The goal is a density of 3.07 g/cm³ for Si3N4 (P31c), within 0.01 g/cm³. We vary the biaxial strain in the (0001) plane and calculate with PBEsol in VASP 6.6.1. Calculations are available only at 0, +1, +2 and +3 %.

At 0 %, the result is 3.16 g/cm³. The value so far is too high. Since stretching a crystal usually lowers its density, the next run uses +1 %. It gives 3.11 g/cm³. A straight line through the last two runs reaches the target at about +1.8 %. The nearest available setting is +2 %. It gives 3.07 g/cm³. The target is reached within the tolerance. In total, three runs were made.